**The density of states near the Fermi level of Fe3Co2Ni (Cmmm) as a function of biaxial strain in the (001) plane, with a search for a target value**

I look for the biaxial strain in the (001) plane at which the density of states near the Fermi level of Fe3Co2Ni (Cmmm) comes to 1.109 states/eV per atom, within 0.010 states/eV per atom, using PBE in VASP 6.6.1. Runs were possible only at -2, -1, 0, +1 and +2 %, so the answer is limited to these settings.

My first run is at +1 % and yields 1.055 states/eV per atom. That is too low, and from one run I cannot tell which way to go, so I make a second run at 0 %. It gives 0.993 states/eV per atom. A linear estimate from the last two runs puts the target near +1.9 %, so I run at +2 %, the closest available setting. It gives 1.110 states/eV per atom. With this, the search is done. The result is within the tolerance, and it took three runs.

I collect the runs from this section in the following table, in chronological order.

```
strain (%),DOS within 0.2 eV of the Fermi level (states/eV per atom)
1,1.055
0,0.993
2,1.110
```